The aim is to find the biaxial strain in its plane at which Sb2Te2Se (single layer) has a band gap of 0.671 eV, to within 0.020 eV. Calculations use PBEsol in VASP. Calculations can be done at 0, +1, +2 and +4 % only, which sets the resolution of the answer.

We start at 0 % and obtain 0.844 eV. Run one was made at the edge of the available settings. Its value was too high, which leaves settings on one side only. Setting +1 % comes next and gives 0.760 eV. A linear estimate from the last two runs puts the target near +2.1 %. We run at +2 %, the closest available setting, and obtain 0.685 eV. The result is close enough to 0.671 eV, and no further runs are needed.